**Target ionisation energy among single layers**

We screen 14 single layers for an ionisation energy of 6.3 eV, within 0.1 eV, calculating one candidate after another with PW91 in GPAW 26.7.0. Structural relaxation preceded these calculations and was done with PBEsol.

From earlier calculations, the candidates have the following band gaps.

```
candidate    band gap (eV)
CaMg2I6               3.68
GeSnO4                2.94
CaMg2Br6              4.68
BiSbTe3               0.84
GeSnBi4Se8            0.46
CaMg2Cl6              5.59
GaIn2S3               2.15
GeSnSe4               0.25
BiSb3S6               0.73
GeSnBi4Te8            0.64
GeSnBi4S8             0.61
SnO                   3.07
MgCdI4                2.35
Mg2Cd2I5Cl3           2.16
```

Earlier results for single layers show that those with a larger band gap mostly have a higher ionisation energy, which guides the choice. GeSnSe4 comes first and gives 5.8 eV. Since the value falls short of the target, BiSbTe3 follows, with a larger band gap (0.84 eV) and a result of 5.0 eV. Against the rule of thumb, BiSbTe3 moved the result away from the target. The band gap is not all that counts, and the search goes on. To raise the result, GeSnO4 is chosen for its larger band gap of 2.94 eV. It gives 8.5 eV. The last two results, joined by a straight line, point to a band gap of about 1.62 eV. The nearest candidate left is GaIn2S3 (2.15 eV), which gives 6.4 eV. This lies within tolerance, so this crystal is the one sought.